Finding the pressure at which WMo3Se2S6 (Cm) reaches a target lattice parameter b

At which pressure does the lattice parameter b of WMo3Se2S6 (Cm) come to 3.189 Å, within 0.002 Å? This question is answered here with r2SCAN+D3(BJ) calculations in VASP. Only the settings 0, 1.5, 3 and 6 GPa were available for the runs.

The first run, at 0 GPa, gives 3.201 Å. Physics gives a clear hint here: pressure usually shortens the lattice parameters. With the value too high, the next setting to try was 3 GPa, and it produced 3.175 Å.

According to a straight line through the last two points, the target lies at about 1.4 GPa. The nearest setting that can be used is 1.5 GPa, which gives 3.188 Å. This meets the target of 3.189 Å within the tolerance, which brought the search to an end.